The goal is a volume per atom of 26.767 Å³ for SrZn2Sb2 (P-3m1), within 0.020 Å³. We change the strain along [1-100] under uniaxial stress and calculate the volume per atom with PBEsol, using VASP. Pick the setting from this list: -1.2, 0, +1.2 and +2.4 %. Other values cannot be run.

We start at 0 %. The result is 26.461 Å³.

The value so far is too low. Since stretching a crystal usually gives it more volume, we move to +2.4 %. It gives 26.754 Å³.

The result is within the tolerance. The search is done.